Goal of this workflow: a volume per atom of 37.8 Å³ (within 0.1 Å³) for Cs2Pb2Br5Cl (Fmm2), reached by adjusting the biaxial strain in the (010) plane. Each run is a PBEsol calculation in VASP. The settings available for a run are -2.4, -1.6, -0.8 and 0 %, and nothing in between.

At 0 %, the first calculation comes out at 38.3 Å³. We know that stretching a crystal usually gives it more volume. With the current value too high, the workflow steps to -0.8 % and obtains 37.8 Å³. This is within the tolerance of the target, so the search stops here.